There are 9 crystals that contain tantalum. We need one with a reflectance at 589 nm of 61.5 % within 2.0 %. Each candidate is run separately with PBEsol in VASP. From earlier calculations, the band gap of every candidate is known. It is listed below.

| candidate | structure | band gap (eV) |
|---|---|---|
| TaPt | CsCl type | 0.0 |
| Ta2Ni5Pd5 | Pmmm | 0.0 |
| Li3TaO4 | I-43m | 4.4 |
| Ta3NbAl12 | Im-3m | 0.0 |
| TaAg | CsCl type | 0.0 |
| Ta2ZnO6 | P4_2/mnm | 2.8 |
| Li2TaBiO6 | R3 | 1.6 |
| Ba2TaBiO6 | R-3 | 2.4 |
| Ta7Ag | Im-3m | 0.0 |

In earlier results for crystals that contain tantalum, band gap and reflectance at 589 nm mostly move in opposite directions. A larger band gap points to a lower reflectance at 589 nm. The next candidate is picked on that basis. First candidate: Ta2ZnO6. Its reflectance at 589 nm is 19.5 %. Below target. Next candidate: Ta2Ni5Pd5, whose band gap is smaller at 0.0 eV. Result: 60.2 %. This crystal fits the target 61.5 %. The search ends here, after two runs.